## Tuning the mean nearest-neighbour distance of GaInSe2 (single layer) through the share of Se replaced by Te

We seek the share of Se replaced by Te at which GaInSe2 (single layer) attains a mean nearest-neighbour distance of 2.600 Å, within 0.006 Å, using PBEsol calculations in VASP. Calculations are, however, available only at 0, 25, 50, 75 and 100 %, so the answer must be drawn from these settings alone.

At 75 %, the calculation yields 2.651 Å. The value exceeds the target. Since one run alone does not reveal the direction of change, a further calculation is performed at 25 %, yielding 2.573 Å. On a linear estimate, the target should be met at approximately 42 %. The closest setting on offer is 50 %, and there the result is 2.602 Å. The result lies within the tolerance, so no further runs are needed.